Looking through crystals of space group R3c for a crystal with a given shear modulus

Among 12 crystals of space group R3c, we look for a shear modulus of 6.18 GPa, give or take 1.00 GPa. The candidates are calculated one after another using PET-MAD-S 1.6 in UPET. From earlier calculations we already know the formation energy of each candidate:

```
candidate	formation energy (eV/atom)
SrHgF3	-2.7951
HgPbF3	-1.8604
Na3AsS3	-1.0317
LiSbS3	-0.4519
CaHgBr3	-1.5081
GaInC3N6	-0.1073
Cu3AsS3	-0.2374
GaInS3	-0.6940
SrHgBr3	-1.5806
AlInS3	-0.9739
LiAgH3	0.1083
CaHgF3	-2.8241
```

Earlier results for crystals of space group R3c show that those with a higher formation energy mostly have a higher shear modulus. We use this to guide the choice.

First up is LiAgH3. Its shear modulus is 23.45 GPa. That is too high, so the next candidate should have a lower formation energy: CaHgBr3, with -1.5081 eV/atom. It gives 5.68 GPa. That matches the target of 6.18 GPa, so this is the crystal we were looking for, found after two runs.